The aim is a minimum direct gap of 2.3 eV for MgSiGeSnN4 (Cm), within 0.1 eV, by changing the biaxial strain in the (001) plane. Each setting was calculated with HSE06@PBE, using GPAW. For the crystal structures, a relaxation with another method, r2SCAN, was done first. Keep in mind that we can only run the calculations at -1, 0, +1 and +2 %, so the answer has to be one of those settings.

The first run, at 0 %, gives 2.5 eV.

That is too high, and one run alone does not tell which way to go, so the second run is at +2 %. It gives 2.9 eV.

If the value changed linearly, the target would be reached near −1.0 %. So the next run is at −1 %, the nearest setting available, giving 2.3 eV.

That is within the tolerance, so the search stops here.